For AlN (rock salt), the biaxial strain in the (110) plane is sought at which the minimum direct gap equals 7.008 eV within 0.020 eV. The search uses r2SCAN as implemented in VASP 6.6.1. The available runs are restricted to -4.5, -3, -1.5 and 0 %.

A first calculation at 0 % returns 6.624 eV.
The first run was made at one end of the range of settings, and its value came out too low. Only settings on one side of it therefore remain, so -3 % was run next, giving 7.010 eV.
The result is within tolerance, which concludes the search.